# How I found the biaxial strain in the (111) plane for a chosen density in AlCo (CsCl type)

The question is at which biaxial strain in the (111) plane the density of AlCo (CsCl type) reaches 6.340 g/cm³, within 0.010 g/cm³. I answered it with PBEsol calculations in the unnamed code. My runs are limited to 0, +0.75, +1.5 and +2.25 %, with nothing in between.

I started at +1.5 % and got 6.197 g/cm³. So far the value is too low. We know that stretching a crystal usually lowers its density, so the next setting I tried was +0.75 %. It gave 6.270 g/cm³.

A linear estimate from the last two runs gives roughly +0.03 %, so the next run was at 0 %, the closest I can do, with 6.343 g/cm³. This is close enough to 6.340 g/cm³, so no further runs were needed.